There are 10 crystals of space group P2 to choose from. We want one whose formation energy is −3.1565 eV/atom, to within 0.1000 eV/atom. The formation energy is calculated for each candidate in turn, with VASP 6.6.1 at the r2SCAN level.

We already have mean nearest-neighbour distances for all candidates from earlier calculations. They are listed below.

```
candidate      mean nearest-neighbour distance (Å)
TaNbIn2O8                                     1.96
LaTiTaNbO8                                    1.96
LaYTaNbO8                                     1.99
Ca2Ag3AuSi2S8                                 2.31
ZrHfSiGeO8                                    1.78
ZrHfGe2O8                                     1.91
ZrTaMoSi6                                     2.56
YScNb2O8                                      1.95
ZrVSi4                                        2.54
In7Cu2Ag2Au                                   2.80
```

Earlier results for crystals of space group P2 show a trend. Those with a larger mean nearest-neighbour distance mostly have a higher formation energy. We use this to guide the choice.

The first candidate is TaNbIn2O8. Its formation energy comes out as −2.6072 eV/atom. Too high. We move to a smaller mean nearest-neighbour distance and try ZrHfGe2O8 (1.91 Å). The result is −2.7493 eV/atom. Since the value is too high, we look for a smaller mean nearest-neighbour distance. ZrHfSiGeO8 has 1.78 Å. It gives −3.1477 eV/atom. This crystal matches the target within the tolerance. The search is done.